At what pressure does the density of HfSnS4 (P-4m2) reach 5.446 g/cm³, within 0.020 g/cm³? We answer this with PBE calculations in CP2K 2026.2. Calculations can only be run at the following settings: 0, 1.5, 3 and 6 GPa.

The first run, at 6 GPa, gives 5.749 g/cm³.

The current value is too high. As pressure raises the density, 3 GPa is the sensible next step, and it gives 5.556 g/cm³.

A straight line through the last two runs reaches the target at about 1.3 GPa. The nearest available setting is 1.5 GPa, which gives 5.447 g/cm³.

That is within the tolerance of the target, so the search stops here.

For reference, the table below gives every run in the order it was made.

\begin{tabular}{lr}
\hline
pressure (GPa) & density (g/cm³) \\
\hline
6 & 5.749 \\
3 & 5.556 \\
1.5 & 5.447 \\
\hline
\end{tabular}